Using HSE06 in PySCF, we searched for the pressure that brings the minimum direct gap of BN (zinc blende) to 10.588 eV, with a tolerance of 0.005 eV. We took the crystal structures as relaxed earlier with PBEsol. Our runs are restricted to 0, 2, 4, 6 and 8 GPa, which means any answer must come from among these points.

The search opened with a run at 6 GPa, which gave 10.616 eV. Since the value was above the target and one run alone gave no indication of direction, we tried 8 GPa next and obtained 10.641 eV. The last two runs, joined by a straight line, point to about 3.8 GPa. At 4 GPa, the nearest setting we could use, the calculation gave 10.590 eV. This lies within the tolerance, so the search ended here after three runs.